This section searches 8 sheets that contain sulfur for an electron affinity of 4.5 eV ± 0.1 eV. Calculations use PBE+D3(BJ) in SIESTA, one candidate at a time.

For each candidate, the mean nearest-neighbour distance from earlier calculations is listed below.

| candidate | form | mean nearest-neighbour distance (Å) |
|---|---|---|
| ZnCdP2S6 | 2 layers | 2.18 |
| BiSbS3 | single layer | 2.71 |
| InS | single layer | 2.56 |
| GaS | single layer | 2.37 |
| Ga2SeS | 4 layers | 2.43 |
| SnSeS | 2 layers | 2.66 |
| Al2SeS | single layer | 2.40 |
| SnS2 | 4 layers | 2.61 |

Trend used for selection, valid for sheets that contain sulfur: a larger mean nearest-neighbour distance usually goes with a larger electron affinity, according to earlier results.

First calculated: Al2SeS, with an electron affinity of 3.9 eV.

Since the value is below the target, SnS2 is chosen for its larger mean nearest-neighbour distance (2.61 Å). Result: 5.3 eV.

Fitting a straight line to the last two points gives a mean nearest-neighbour distance of about 2.49 Å. Ga2SeS, at 2.43 Å, is the nearest match left. It yields 3.9 eV.

Linear estimate from the last two results: mean nearest-neighbour distance ≈ 2.51 Å. Nearest remaining candidate: InS (2.56 Å), result 4.3 eV.

No untried candidate has a mean nearest-neighbour distance in the interval from 2.56 Å to 2.61 Å, which is where the results so far and the search rule place the wanted crystal. The search therefore ended without finding it. The closest result was 4.3 eV, obtained for InS.